This search goes through 11 films with (110) faces that contain silicon to find one with an electron affinity of 3.939 eV, within 0.080 eV. The electron affinity is calculated for one candidate at a time, using PBE in GPAW. All geometries were relaxed with PBEsol beforehand. From previous calculations, we already know the band gap of every candidate. They are listed below.

| candidate | crystal structure | film | band gap (eV) |
|---|---|---|---|
| Mg2BeSi3N6(110) | – | 10 Å, Be at the surface | 2.80 |
| K2SiF6(110) | Fm-3m | 5.7 Å | 6.56 |
| MgSiN2(110) | – | 10 Å, Mg at the surface | 2.66 |
| SiO2(110) | C222_1 | 4.3 Å | 5.96 |
| Si2Ge(110) | C2/m | 11.1 Å, H-capped | 1.29 |
| Si3Ge(110) | Pmn2_1 | 10.4 Å, H-capped | 1.36 |
| SiTe2(110) | I-42d | 11.1 Å | 0.97 |
| Si2N2O(110) | – | 9 Å, N at the surface | 3.67 |
| TiPdSi(110) | half-Heusler | 10.3 Å | 0.16 |
| Si3SO5(110) | – | 11 Å, S at the surface | 3.33 |
| ZrSiO4(110) | I4_1/amd | 9.4 Å | 4.30 |

Among films with (110) faces that contain silicon, a larger band gap has mostly gone together with a smaller electron affinity in earlier results, which helps guide the choice here.

First up is MgSiN2(110), with an electron affinity of 2.645 eV.

That is too low, so we pick a crystal with a smaller band gap next: TiPdSi(110), whose band gap is 0.16 eV. It gives 3.973 eV.

The result falls inside the tolerance, so this crystal is the one we were after.